Finding the pressure that gives CdH6C2 (P2_1/c) a chosen band gap

This section follows a search for the pressure at which the band gap of CdH6C2 (P2_1/c) equals 6.096 eV within 0.010 eV, using mTASK in VASP. Before these calculations, the structures were relaxed with a different method, HSE06+D3. It is worth keeping in mind that the runs are limited to a fixed set of settings, namely 0, 0.5, 1 and 2 GPa.

A first calculation at 1 GPa yields 5.941 eV. We are below the target, and with only one run the way forward is not clear. At 0.5 GPa the value is 5.973 eV. The change was in the right direction, yet too small. Going further, to 0 GPa, gives 6.097 eV. Since this lies within the tolerance, no further runs are needed. In total the search took three runs. An interpolation between the runs suggests that the value would be exactly 6.096 eV at about 0.004 GPa.